Calculations with r2SCAN in GPAW were used to establish at which biaxial strain in the (001) plane the minimum direct gap of AlSb (zinc blende) comes to 2.14 eV, with a tolerance of 0.03 eV. The runs are restricted to the settings -1.5, 0, +1.5 and +3 %.

The first run, at 0 %, gave 2.06 eV. As the result lies below the target and the trend is not yet known, a second point was calculated at +3 %, with the result 1.60 eV. Since the result departed further from the target, the search was continued on the other side at -1.5 %, where 2.14 eV was obtained. With this result inside the tolerance, the search was concluded after three runs.

The runs are summarised below in chronological order.

| strain (%) | minimum direct gap (eV) |
|---|---|
| 0 | 2.06 |
| 3 | 1.60 |
| -1.5 | 2.14 |